PBEsol calculations in VASP are used to find the biaxial strain in the (001) plane at which Si2N2O (Cmc2_1) has a volume per atom of 11.90 Å³, to within 0.04 Å³. Runs are limited to -3, -2, -1 and 0 %.

The first run, at −2 %, gives 11.57 Å³. So far the result is too low. Because stretching a crystal usually gives it more volume, the search moves to 0 %. The result there is 12.00 Å³. The results at −2 % and 0 % lie on either side of the target. −1 % lies between them and gives 11.78 Å³. The target of 11.90 Å³ falls between the results of two adjacent settings, −1 % and 0 %. Both miss the tolerance, so the search stops without a match. The best available is 0 % at 12.00 Å³. A linear estimate places the target at about −0.5 %.